# Matching a target volume per atom in ScTaSi2O8 (I-4m2) by varying the biaxial strain in the (110) plane

The question here is at which biaxial strain in the (110) plane the volume per atom of ScTaSi2O8 (I-4m2) reaches 10.471 Å³, within 0.010 Å³. We answer it with PBEsol calculations in SIESTA 5.4.2. The available settings for this search are -0.75, 0, +0.75 and +1.5 %, so the answer has to be taken from these alone.

We begin at 0 %, which yields 10.335 Å³. Because stretching a crystal usually gives it more volume, a result that is too low tells us which side of the range to try next. We therefore choose +1.5 % and obtain 10.464 Å³. This is within the tolerance, and the search ends with two runs in total.